Finding a given band gap within crystals that contain barium

One at a time, 14 crystals that contain barium are calculated with PBE in CP2K until one reaches a band gap of 1.6 eV, within 0.2 eV.

Known mean atomic masses of the candidates:

```
candidate           mean atomic mass (u)
BaHfAl2O6 (Imm2)                    46.6
Ba2TiTaO6 (P4/mmm)                  59.9
BaSrZrHfO6 (P2/m)                   59.1
BaCaNb2O6 (P4/mmm)                  45.9
BaSrZr2Te6 (P-6m2)                 117.3
Ba3SbN (Pm-3m)                     109.6
BaHfS3 (P3m1)                       82.4
BaSrZrTiO6 (Pmm2)                   46.0
BaMgF4 (R-3m)                       39.6
Ba3Nb2O8 (R-3m)                     55.8
Ba3HfSn2O9 (Cmmm)                   64.8
Ba2AuPtAs2 (P-6m2)                 136.1
Ba2Sr2Si5Sn3 (Cm)                   78.9
BaSrTiSnO6 (F-43m)                  48.8
```

The choice draws on earlier results for crystals that contain barium: there, a higher mean atomic mass usually comes with a smaller band gap.

For Ba2AuPtAs2, the first candidate, the band gap comes out as 0.0 eV.

The value falls short of the target, which points to a lower mean atomic mass. BaSrZr2Te6, with 117.3 u, gives 0.0 eV.

A lower mean atomic mass should raise the result, so BaHfS3 (82.4 u) follows and gives 1.5 eV.

This crystal is the one sought, and the search ends.